We look for the pressure that gives CaO (rock salt) an isotopically pure lattice thermal conductivity at 300 K of 28 W/(m K), to within 3 W/(m K), using PET-MAD-S 1.6 in UPET. We can run the calculations only at 0, 5, 10, 15 and 20 GPa.

First run at 20 GPa: 81 W/(m K).

At the extreme setting tried first, the value is too high, so only one direction is open. The next run takes 15 GPa and returns 69 W/(m K).

We fit a straight line to the last two runs, which hits the target near −2.1 GPa. The run at 0 GPa, closest to that, gives 27 W/(m K).

Done after three runs: 0 GPa yields 27 W/(m K), close enough to 28 W/(m K).